At what biaxial strain in the (001) plane does the strain normal to the plane of Ti2Pd (I4/mmm) come to −1.83 %, within 0.20 %? The runs below, done with revPBE in VASP 6.6.1, answer this. Keep in mind that we can run it at -1.5, -0.75, +0.75 and +1.5 %, and at no other setting.

Starting at +0.75 %, the result was −0.95 %.

Up to now the value is too high. It is known that a crystal that is stretched in a plane usually gets thinner across it. Following that, the search moves on to +1.5 %, where the result is −1.81 %. That meets the target within the tolerance, so there was no need to go further. In all, the search used two runs.